For Tb3Al (Cu3Au type), we look for the strain along [111] under uniaxial stress at which the transverse strain equals -0.41 % to within 0.08 %. Each run uses SevenNet-0 in SevenNet. Calculations can be done at -2, -1, +1 and +2 % only, which sets the resolution of the answer.

The search begins at +2 %, which gives -0.76 %. So far the result is too low. It is known that a crystal that is stretched in one direction usually shrinks across it. This points to -1 % as the next setting, which yields 0.40 %. A linear estimate from the last two runs puts the target near +1.1 %. We run at +1 %, the closest available setting, and obtain -0.39 %. This meets the target: at +1 % the value is -0.39 %, after three runs.